**MgGeN2 (R3m) and the biaxial strain in the (0001) plane needed for a target elastic constant C13**

This search asks which biaxial strain in the (0001) plane gives MgGeN2 (R3m) an elastic constant C13 of 55.17 GPa, to within 0.60 GPa. Each step is a PBEsol calculation in Quantum ESPRESSO. Only the settings -1.5, -0.75, 0, +0.75 and +1.5 % are available for calculation.

The search opens at 0 % with a result of 59.34 GPa. We are above the target but cannot yet tell which way to move, so the next run uses −0.75 % and returns 62.34 GPa. A linear estimate places the target around +1.04 %. We take the nearest setting, +0.75 %, and obtain 56.43 GPa. Still short of the target, we push on to +1.5 %, which returns 53.35 GPa. Between +0.75 % and +1.5 %, which are adjacent settings, the result passes through 55.17 GPa somewhere, but neither setting lands close enough. +0.75 % gets nearest, at 56.43 GPa. A straight-line estimate places the crossing at about +1.06 %.